## Biaxial strain in the (001) plane needed for a given density in Si11Ge (Cm)

Calculations with PBE, run in GPAW, were used to find the biaxial strain in the (001) plane that brings the density of Si11Ge (Cm) to 2.417 g/cm³, allowing a deviation of 0.006 g/cm³. For this question the available runs cover 0, +1.2, +2.4 and +3.6 % only.

Starting at +1.2 %, the calculation gives 2.500 g/cm³. The value so far is too high, and since stretching a crystal usually lowers its density, the next setting to try is +3.6 %, which gives 2.418 g/cm³. The value is close enough to the target of 2.417 g/cm³, which ends the search after two runs.